A longitudinal speed of sound of 5.5 km/s, within 0.1 km/s, is the target for a search among 13 crystals of space group Pnnm. The calculations use PET-OMAD-S in UPET 0.3.1, one candidate after another. The following table lists the volume per atom for every candidate, taken from earlier calculations.

```
candidate  volume per atom (Å³)
InSe                       25.6
CaBr2                      31.9
InS                        23.1
RuAs2                      16.6
RuSe2                      17.9
SrCl2                      32.5
W2C                        12.3
CaF2                       15.7
MgCl2                      21.4
FeSe2                      15.9
RuP2                       14.3
OsS2                       15.2
RuSb2                      21.0
```

Among crystals of space group Pnnm, a larger volume per atom has mostly gone with a lower longitudinal speed of sound in earlier results, and the search uses this as a guide. The calculation for FeSe2 comes first and yields 5.8 km/s. This is too high, so the next candidate has a larger volume per atom: RuSe2, at 17.9 Å³. It gives 5.4 km/s. This crystal meets the target of 5.5 km/s within the tolerance and is the one that was looked for.